The question addressed here is what pressure gives CoI2 (CdI2 type) a volume per atom of 25.78 Å³, allowing a deviation of 0.08 Å³. It is answered by calculations with rev-vdW-DF2 in VASP. The available settings are limited to 0, 0.5, 1 and 2 GPa.

The first run, at 0 GPa, gives 26.69 Å³. The result up to this point is too high. Given that pressure lowers the volume per atom, the setting 0.5 GPa is taken next, and it gives 26.18 Å³. The last two runs, joined by a straight line, point to approximately 0.89 GPa. At 1 GPa, the closest available setting, the value is 25.75 Å³. At 1 GPa, the result of 25.75 Å³ is close enough to 25.78 Å³, and the search is complete.

The runs described above are listed below in the order in which they were carried out.

```
pressure (GPa)  volume per atom (Å³)
0                              26.69
0.5                            26.18
1                              25.75
```